## Minimum direct gap across crystals of three elements: finding a suitable candidate

The task is to find which of 11 crystals of three elements has a minimum direct gap of 4.7 eV, within 0.2 eV. The minimum direct gap is computed with optB86b-vdW in VASP, one candidate at a time. Structural relaxation was done separately, with r2SCAN, ahead of the calculations reported here. The candidates and their known mean atomic mass are listed below.

```
candidate         structure  mean atomic mass (u)
CsPbBr3    cubic perovskite                115.96
Al5GaAs6               P3m1                 54.51
SrPbO3               I4/mcm                 68.56
HfSiO4             I4_1/amd                 45.10
LiSbO3                  R-3                 35.34
NaLiSe2            P6_3/mmc                 46.97
Ca2Br3Cl                 Pm                 59.22
Hf3PbO8                Immm                 72.56
ScOF                 P2_1/c                 26.65
Ca2Nb2O7               C2/m                 34.36
MgB2H8               P4_2nm                  4.91
```

Among crystals of three elements, a higher mean atomic mass has mostly gone with a smaller minimum direct gap in earlier results, and this guides which candidate to try next.

1. The calculation for HfSiO4, our first candidate, returns 5.8 eV.
2. That is above the target, so the next candidate should have a higher mean atomic mass: Ca2Br3Cl, whose mean atomic mass is 59.22 u. It gives 4.5 eV.

This is close enough to the target, and the search among the candidates ends here after two runs.